**Matching a desired minimum direct gap among crystals that contain sulfur**

Among 11 crystals that contain sulfur, the search looks for one whose minimum direct gap comes to 2.5 eV, give or take 0.1 eV, calculating candidates one by one with LDA in GPAW. Before these calculations, the crystal structures had been relaxed with a different method, PBEsol.

The following table gives the known mean atomic mass for every candidate.

| candidate | structure | mean atomic mass (u) |
|---|---|---|
| MgZn5Te3S3 | P3m1 | 69.18 |
| CdSO4 | Cmcm | 34.74 |
| CsS3Cl | R3m | 52.91 |
| TaCu3Se3S | R3m | 80.07 |
| CuSbS2 | Pnma | 62.36 |
| BaPbS2 | R-3m | 102.16 |
| AlAgTeS | I2_12_12_1 | 73.63 |
| Cs2RbKS6 | Cm | 58.27 |
| Zn2Cd2Te2SeS | Amm2 | 90.23 |
| RbInS2 | I-42d | 66.10 |
| Zn2BeSeS2 | Imm2 | 47.14 |

The choice is guided by a trend seen in earlier results for crystals that contain sulfur: those with a higher mean atomic mass mostly have a smaller minimum direct gap. To start with, CdSO4 is calculated and gives 3.5 eV. Since the value is above the target, the search moves to a crystal with a higher mean atomic mass, namely CsS3Cl (52.91 u), which gives 1.7 eV. Joining the last two results with a straight line points to a mean atomic mass of about 44.83 u. Among those still untried, Zn2BeSeS2 (47.14 u) is nearest, and its result is 2.5 eV. This result is close enough to the target of 2.5 eV, which makes this crystal the one sought.